We search 13 crystals of space group R-3m for a degree of spin polarisation near the Fermi level of 75 %, within 2 %. Each candidate needs its own calculation. These use LDA (VWN) in FLEUR MaX-R8.1. Before these calculations, all structures were relaxed with PBE. The table below lists the candidates with their known mean atomic mass.

| candidate | mean atomic mass (u) |
|---|---|
| MnPd | 81 |
| NiPd | 83 |
| Co3Cu | 60 |
| Lu2Al3Fe | 81 |
| CoPd | 83 |
| NiPt | 127 |
| Sc2Al3Fe | 38 |
| KTiS2 | 38 |
| La2Al3Fe | 69 |
| CoRh | 81 |
| FePd | 81 |
| Y2Al3Fe | 52 |
| FeNi | 57 |

We know something about crystals of space group R-3m from earlier results. Their mean atomic mass and degree of spin polarisation near the Fermi level mostly rise together. So a candidate with a higher mean atomic mass likely has a higher degree of spin polarisation near the Fermi level.

MnPd is calculated first. Its degree of spin polarisation near the Fermi level is 52 %.

Too low. We move to a higher mean atomic mass and choose CoPd (83 u). The result is 75 %.

This is the crystal we were looking for. The search stops here.